Our question is at what pressure the density of TaNi2 (I4/mmm) reaches 13.66 g/cm³, allowing a tolerance of 0.04 g/cm³. To answer it, we run calculations with PET-MAD-S 1.6 in UPET. Only 0, 5, 10 and 15 GPa are available as settings for the runs, and any answer must be chosen from among them.

To get started, we calculate at 0 GPa and obtain 12.78 g/cm³. Since the result so far is too low and since pressure raises the density, the sensible next step is 10 GPa. Running it gives 13.37 g/cm³.

If we draw a straight line through the two most recent results, it meets the target near 14.9 GPa. We therefore run at 15 GPa, the closest available setting, and get 13.64 g/cm³. This is close enough to 13.66 g/cm³ to count as a match, so no further runs are needed. In total we made three runs.